# Looking through films that contain arsenic for the required electron affinity

The question is which of 11 films that contain arsenic has an electron affinity of 4.049 eV, within 0.040 eV. I answer it by calculating the candidates one after another with r2SCAN in GPAW. I start from earlier calculations, which give the band gap for every candidate:

| candidate | crystal structure | film | band gap (eV) |
|---|---|---|---|
| Al2AsN(010) | Cm | 7.1 Å | 0.92 |
| Al4SbAs2P(11-20) | P3m1 | 8.2 Å | 1.65 |
| AlGa2Sb2As(100) | Imm2 | 6.4 Å | 0.21 |
| GaAs(10-10) | wurtzite | 13.7 Å | 1.26 |
| InAs(10-10) | wurtzite | 7.4 Å | 1.11 |
| AlInAsP(100) | Pmn2_1 | 8.2 Å | 1.72 |
| Sr3As4(010) | Fdd2 | 8.9 Å | 0.90 |
| PdPtAs4(001) | P2_1/c | 6.0 Å | 0.28 |
| Al2InSbAs2(100) | Imm2 | 8.4 Å | 1.17 |
| CdSnAs2(110) | I-42d | 6.5 Å | 0.55 |
| Al2B3As5(100) | C2 | 8.2 Å | 0.88 |

Earlier results for films that contain arsenic indicate that the electron affinity tends to be smaller when the band gap is larger, so I chose candidates with this in mind.

I started with Al2InSbAs2(100). Its electron affinity comes out as 3.999 eV. The value is below the target. I therefore chose InAs(10-10), with its smaller band gap of 1.11 eV, and got 4.028 eV. With this result, I have found the crystal I was looking for, after two runs.